The task is to find the strain along [0001] under uniaxial stress at which GaAgO2 (R-3m) has a mean nearest-neighbour distance of 2.008 Å, within 0.001 Å. Each trial is an LDA calculation in VASP. The settings at which a run can be made are -0.8, 0, +0.8 and +1.6 %, and none besides.

At 0 % the calculation gives 1.997 Å.
It is known that stretching a crystal usually moves its atoms apart. With the present result too low, that points us towards +1.6 %, and the calculation there gives 2.008 Å.
That result is close enough to the target of 2.008 Å, and the search ends after two runs.